## Selecting by effective electron mass among crystals of three elements

In this section I look among 16 crystals of three elements for one whose effective electron mass is 0.800 mₑ, to within 0.040 mₑ. Each candidate was calculated in turn with r2SCAN, using the unnamed code. From earlier calculations, the band gap of each candidate is already known. I list these values in the following table.

```
candidate  structure  band gap (eV)
InAlN2         P-6m2          1.140
Ag2PbO2     I4_1/amd          1.233
MoSeO6          Cmmm          0.515
In5BN6          P31m          0.423
AlIn6As7          Cm          0.373
Al5Sb2P3         R3m          0.483
ScAl5N6         P3m1          3.434
In2Se2S         Imm2          1.201
MgZn4Te5         R3m          1.828
AlIn4N5          R3m          0.298
Y2C3N6          C2/m          2.780
Sc4S3O3          R32          1.718
Na2SO4          Fddd          5.938
NaBiO3          R-3c          0.715
CuAsS2          Pnma          0.394
Zn2SeO         P-4m2          0.944
```

Among crystals of three elements, a larger band gap has mostly gone together with a larger effective electron mass in earlier results, and I let this guide my choice.

The first candidate is In5BN6, with an effective electron mass of 0.064 mₑ.

Since the value falls short of the target, the next candidate should have a larger band gap. I chose Y2C3N6 (2.780 eV) and obtained 0.800 mₑ.

This crystal is the one sought, and two runs were enough to find it.